A search among crystals of space group R-3m that contain bromine for a chosen band gap

I sought, among 14 crystals of space group R-3m that contain bromine, a crystal with a band gap of 1.254 eV within 0.200 eV. The band gap was computed with PBE in GPAW 26.7.0, one candidate at a time.

For each candidate the mean atomic mass is already known. It is listed in the following table.

| candidate | mean atomic mass (u) |
|---|---|
| Mg2SbBr | 62.6 |
| Cs4PBr | 107.1 |
| SrMgBr4 | 71.9 |
| NaInBr4 | 76.2 |
| Mg2PBr | 39.9 |
| Hg2BiBr | 172.5 |
| Cs4NbInBr12 | 94.3 |
| Cd2AsBr | 94.9 |
| Mg2BiBr | 84.4 |
| Sn2SbBr | 109.8 |
| Mg2AsBr | 50.9 |
| Li4BrCl3 | 26.8 |
| Cs4NbBiBr12 | 99.6 |
| K2BrCl | 48.4 |

For crystals of space group R-3m that contain bromine, previous results indicate that the band gap is mostly smaller when the mean atomic mass is higher. This tells me which candidate to take next. For Cs4NbInBr12, the first candidate, I obtain 0.574 eV. Since the value falls short of the target, the next candidate should have a lower mean atomic mass. I chose NaInBr4 (76.2 u) and obtained 0.641 eV. This is too low, so I turned to a crystal with a lower mean atomic mass: Mg2SbBr, whose mean atomic mass is 62.6 u. It gives 0.000 eV. The result for Mg2SbBr does not follow the rule of thumb and lies further from the target. The mean atomic mass is therefore not the only factor, and I continue. As the value is too low, I went on to Mg2PBr, whose mean atomic mass of 39.9 u is lower. The calculation gives 1.121 eV. With this, I have found the crystal sought. The search took four runs.